### Finding the share of As replaced by Te that gives BAs (zinc blende) a prescribed lattice parameter a

The question to be answered is at which share of As replaced by Te the lattice parameter a of BAs (zinc blende) reaches 4.7604 Å, within 0.0030 Å. It is answered by calculations with LDA in CP2K. The settings at which a calculation may be performed are restricted to 0, 3.7, 6.25 and 12.5 %.

First, the calculation is carried out at 0 %. The result is 4.7303 Å. A result that is too low was obtained at the extreme setting used first. Hence only the settings on the remaining side need be considered. With 3.7 %, the value 4.7489 Å is found.

The linear estimate from the last two runs is about 6.0 %. Since 6.25 % is the nearest available setting, it is chosen, and it gives 4.7612 Å. The target of 4.7604 Å is thus met within the tolerance, and the search is complete after three runs.